Calculations with MACE-MPA-0 in MACE are used to find the pressure for which CeRuPO (P4/nmm) attains a lattice parameter c of 7.62 Å, to within 0.02 Å. The settings considered here are restricted to 0, 5, 10, 15 and 20 GPa.

An initial run is made at 0 GPa and results in 7.91 Å. It is known that pressure usually shortens the lattice parameters. With the current value too high, the calculation was therefore repeated at 5 GPa, which yielded 7.75 Å. A straight line through the last two runs reaches the target at about 9.1 GPa. The nearest available setting, 10 GPa, gives 7.63 Å. The target is thus reached within the tolerance, and the search was completed after three runs.